Tuning the mean nearest-neighbour distance of LiCuBi2S6 (R3) by biaxial strain in the (0001) plane

I sought the biaxial strain in the (0001) plane at which the mean nearest-neighbour distance of LiCuBi2S6 (R3) comes to 2.4665 Å with a tolerance of 0.0010 Å, running PBEsol calculations in GPAW at several settings. The available data are limited to the settings -1.2, 0, +1.2 and +2.4 %.

The run at 0 %, with which I began, gives 2.4460 Å. The search has so far produced a value that is too low. As stretching a crystal usually moves its atoms apart, the setting to try next is +1.2 %. Its result is 2.4560 Å. On a linear estimate from the last two runs, the target lies at about +2.5 %. The next run was therefore at +2.4 %, which is as close as the settings allow, and it gives 2.4659 Å. This lies within the tolerance of the target, so I end the search here, after three runs.